The biaxial strain in the (110) plane at which the density of BeO (P4_2/mnm) reaches 2.756 g/cm³, within 0.010 g/cm³, was determined by calculations with r2SCAN in the unnamed plane-wave code. No runs can be made at settings other than 0, +1.5, +3 and +4.5 %.

The search was started at 0 %, where 2.921 g/cm³ was obtained. It is known that stretching a crystal usually lowers its density. With the current value too high, the search was therefore moved to +1.5 %, where 2.857 g/cm³ was found.

A straight line through the last two results gives about +3.9 % for the target. The nearest available setting is +4.5 %, which gave 2.734 g/cm³. As the target is bracketed by the runs at +1.5 % and +4.5 %, a run at +3 %, between them, followed and gave 2.795 g/cm³. The target of 2.756 g/cm³ could not be met within the tolerance. It falls between the results for +3 % and +4.5 %, two neighbouring settings, and of these +4.5 % is closer, with 2.734 g/cm³. Interpolating linearly between the two results places the target at about +4.0 %.